Using SIESTA with PBE, we calculate the work function of 13 films with (11-20) faces, one at a time, until one reaches 4.94 eV within 0.04 eV.

The table below lists the mean nearest-neighbour distance for every candidate, taken from earlier calculations.

\begin{tabular}{lrrr}
\hline
candidate & crystal structure & film & mean nearest-neighbour distance (Å) \\
\hline
Ag2Au3Hg(11-20) & – & 9 Å, Hg at the surface & 2.8668 \\
AgAuPdSn(11-20) & – & 8 Å, Ag at the surface & 2.7822 \\
AuPd(11-20) & – & 8 Å, Au at the surface & 2.7570 \\
ZnAg2Au3(11-20) & – & 9 Å, Zn at the surface & 2.7895 \\
BaGaCu2(11-20) & R-3m & 6.5 Å & 2.6939 \\
AlAg(11-20) & R-3m & 7.4 Å & 2.7793 \\
SnGeSiC(11-20) & P3m1 & 5.6 Å & 2.0806 \\
NiS(11-20) & NiAs type & 6.8 Å & 2.2463 \\
PtTeSe(11-20) & P3m1 & 7.9 Å & 2.5727 \\
NiPdTeSe(11-20) & P3m1 & 4.0 Å & 2.4756 \\
InAuPdSn(11-20) & – & 8 Å, In at the surface & 2.7688 \\
InBP2(11-20) & P3m1 & 5.4 Å & 2.1189 \\
Bi(11-20) & R-3m & 4.6 Å & 3.0987 \\
\hline
\end{tabular}

Since earlier results for films with (11-20) faces mostly pair a larger mean nearest-neighbour distance with a smaller work function, we choose candidates accordingly.

The first candidate is Bi(11-20), with a work function of 3.89 eV. Since the value falls short, we try PtTeSe(11-20), whose mean nearest-neighbour distance is smaller at 2.5727 Å. It gives 4.95 eV. The search ends here, since this crystal is the one that matches 4.94 eV.